## A target maximum gap near the Fermi level in tellurium-doped crystals

Take 8 tellurium-doped crystals. We're looking for a maximum gap near the Fermi level of 2.55 eV, to within 0.06 eV. We compute one candidate at a time, with PBE in CP2K.

Here is what earlier calculations give for the distance to the site's neighbours of each candidate.

```
candidate  crystal structure                             defect  mean distance to neighbours (Å)
AlP                 wurtzite         Te-doped, cell of 36 atoms                            2.681
PbS                rock salt         Te-doped, cell of 32 atoms                            3.153
MgH2SeO5                C2/c         Te-doped, cell of 36 atoms                            1.877
Al2SbAs                P-4m2         Te-doped, cell of 32 atoms                            2.782
AlGa2As3                P3m1         Te-doped, cell of 24 atoms                            2.734
Al4SbAs3                Pmm2         Te-doped, cell of 32 atoms                            2.758
WS2                        –  Te-doped, sheet, cell of 36 atoms                            2.751
GaP              zinc blende         Te-doped, cell of 32 atoms                            2.688
```

Here is a useful trend. Among tellurium-doped crystals, when the distance to the site's neighbours is larger, the maximum gap near the Fermi level is mostly smaller. Earlier results show this. We follow it. The first run is Te-doped Al2SbAs, and it gives 0.81 eV. That's below the target. We go for a smaller distance to the site's neighbours: Te-doped MgH2SeO5, with 1.877 Å. Result: 2.59 eV. That is close enough to 2.55 eV. We are done after two runs.